Matching a desired band gap within a set of crystals that contain yttrium

We wish to identify which of 12 crystals that contain yttrium comes within 0.20 eV of a band gap of 4.37 eV. Each candidate is calculated separately in CP2K with LDA. The crystal structures used here had previously been relaxed with PBEsol.

Before we begin, we collect the known values of mean atomic mass for all candidates in a table.

| candidate | mean atomic mass (u) |
|---|---|
| YAlO3 (Imma) | 32.8 |
| Y2GaInN4 (P4/mmm) | 52.3 |
| YSc3Ga3In2N9 (P31m) | 43.8 |
| YScInN3 (I4mm) | 48.5 |
| YScO3 (R32) | 36.4 |
| Y2Sc2GaInN6 (C2) | 44.7 |
| LaYScTl9 (P3m1) | 176.0 |
| YNiO3 (R-3c) | 39.1 |
| YMnGa (P4/nmm) | 71.2 |
| NaYGe2O6 (P4/mmm) | 35.3 |
| La2YAlO6 (P4/mmm) | 49.0 |
| K3La2YTe6 (C2/m) | 104.1 |

For crystals that contain yttrium, earlier results suggest a simple rule: where the mean atomic mass is higher, the band gap is mostly smaller. We let this rule guide the search.

To begin with, we calculate LaYScTl9 and find a band gap of 0.00 eV. This is too low, so we next choose a crystal with a lower mean atomic mass: Y2GaInN4, whose mean atomic mass is 52.3 u. It gives 0.00 eV. The result lies below the target. We therefore turn to YAlO3, which has a lower mean atomic mass of 32.8 u, and obtain 4.29 eV. This crystal meets the target within the tolerance, which concludes the search.